Determination of the biaxial strain in the (100) plane at which SnSiO4 (P2) attains a specified in-plane stress

This record addresses the following question: at which biaxial strain in the (100) plane does the in-plane stress of SnSiO4 (P2) reach 0.4 GPa, within 0.1 GPa? The answer is determined by calculations with PBEsol in VASP. Calculations are available only at the following settings: -1.6, -0.8, +0.8 and +1.6 %.

Starting at -1.6 %, the value obtained is -0.8 GPa.

As more stretching needs more tensile stress, and the value obtained so far was too low, the search continued with +0.8 %. The result was 0.4 GPa. This is within the tolerance, and the search ends here.